Goal: among 12 elemental crystals, find one with a maximum zone-centre phonon frequency without LO shift of 120.19 cm⁻¹ within 6.00 cm⁻¹. Each candidate is calculated in turn with optB88-vdW using VASP 6.6.1.

From earlier calculations, each candidate has a known mean nearest-neighbour distance:

| candidate | mean nearest-neighbour distance (Å) |
|---|---|
| Al (hcp) | 2.83 |
| Sn (diamond) | 2.87 |
| Ge (diamond) | 2.49 |
| C (diamond) | 1.55 |
| Te (P3_121) | 2.92 |
| Ga (Cmce) | 2.53 |
| Ru (hcp) | 2.66 |
| Co (hcp) | 2.46 |
| Ti (hcp) | 2.86 |
| Ta (hcp) | 2.89 |
| Sn (I4_1/amd) | 3.08 |
| Sn (hcp) | 3.36 |

For elemental crystals, a larger mean nearest-neighbour distance has mostly gone with a lower maximum zone-centre phonon frequency without LO shift in earlier results. The choice is guided by that.

For C, the first candidate, the maximum zone-centre phonon frequency without LO shift is 1283.46 cm⁻¹.

With the value too high, Sn (I4_1/amd) is tried next for its larger mean nearest-neighbour distance of 3.08 Å. Result: 119.43 cm⁻¹.

With a result matching 120.19 cm⁻¹, this crystal is the one looked for. It took two runs.